The task was to find the pressure at which the minimum direct gap of ScAuCl4 (C2/m) reached 0.99 eV, within 0.01 eV. This was determined with PBE calculations in CP2K. All calculations used structures previously relaxed at the PBE+D3(BJ) level. The calculations could be set up at 0, 1.5, 3 and 6 GPa and at no other settings.

The search started at 0 GPa, which gave 1.10 eV. The initial setting was at one end of the range, and the result was too high. All remaining candidates lay on one side of it. The next run used 3 GPa and gave 0.92 eV. By linear estimate from the two latest runs, the target lay near 1.8 GPa. The next run used 1.5 GPa and gave 0.99 eV. That value lay within the tolerance, and the search was closed.

A complete log of the runs, in order of execution, follows.

```
pressure (GPa),minimum direct gap (eV)
0,1.10
3,0.92
1.5,0.99
```